Volume per atom of SnSiO4 (Pmn2_1) as a function of biaxial strain in the (001) plane

This section determines, by PET-OMat-S calculations in UPET, the biaxial strain in the (001) plane that brings the volume per atom of SnSiO4 (Pmn2_1) to 10.289 Å³ within 0.009 Å³. Runs can be performed at -1, -0.5, 0, +0.5 and +1 %, and at no other setting.

Starting at 0 %, the result is 10.237 Å³. Present result: too low. Relevant relation: stretching a crystal usually gives it more volume. Next setting: +1 %. Result at +1 %: 10.333 Å³.

Assuming a straight line through the last two results, the target lies near +0.54 %. The run is made at the closest available setting, +0.5 %, and gives 10.285 Å³. With this result the target of 10.289 Å³ is reached within the tolerance, and the search stops.